## Search over uniaxial strain along z for a given energy above the undeformed crystal in Sn (diamond)

At which uniaxial strain along z does the energy above the undeformed crystal of Sn (diamond) reach 6.2 meV/atom, within 0.3 meV/atom? This is answered with r2SCAN calculations in the unnamed code. Calculations can be carried out only at the following settings: +0.5, +1, +1.5, +2, +2.5 and +3 %.

The first run, at +1 %, gives 0.7 meV/atom. Because the energy rises as the crystal is deformed further, a value that is too low indicates which side to search next. The choice is +2 %, giving 2.8 meV/atom. Since the last step was too small, the next run goes further, to +3 %, and gives 6.3 meV/atom. This meets the target of 6.2 meV/atom within the tolerance, and no further runs are needed after three runs.

In order of execution, the runs discussed so far are summarized below.

| strain (%) | energy above the undeformed crystal (meV/atom) |
|---|---|
| 1 | 0.7 |
| 2 | 2.8 |
| 3 | 6.3 |